# Screening point defects in crystals that contain nitrogen by substitution energy

A substitution energy of 8.73 eV, within 0.20 eV, is wanted from one of 9 point defects in crystals that contain nitrogen. Calculations with PBEsol in VASP 6.6.1 test the candidates one after another. The change in volume per atom of every candidate is known from earlier calculations. The table lists them.

| candidate | crystal structure | defect | change in volume (%) |
|---|---|---|---|
| GaInN2 | R3m | C-doped, cell of 28 atoms | 0.71 |
| Y2PN | R-3m | Ba-doped, cell of 28 atoms | 3.52 |
| Sc5AlN6 | C2/m | Ti-doped, cell of 24 atoms | -2.01 |
| HfTi3C2N2 | P4/mmm | Ru-doped, cell of 32 atoms | -0.25 |
| Hf2Ti6CN7 | I4/mmm | Pb-doped, cell of 32 atoms | 4.35 |
| WN | WC type | C-doped, cell of 36 atoms | 0.11 |
| AlGa3In4N8 | P3m1 | Pb-doped, cell of 48 atoms | 0.90 |
| GaAl3N4 | P3m1 | B-doped, cell of 32 atoms | -3.60 |
| YSc2N3 | I4/mmm | C-doped, cell of 30 atoms | 0.78 |

Among point defects in crystals that contain nitrogen, those with a larger change in volume per atom mostly have a higher substitution energy, according to earlier results. The search follows this.

1. C-doped WN is tried first. Its substitution energy is -0.32 eV.
2. That is too low. So we take a crystal with a larger change in volume per atom: Pb-doped Hf2Ti6CN7, at 4.35 %. It gives 8.63 eV.

The target was 8.73 eV, and this crystal meets it. We stop after two runs.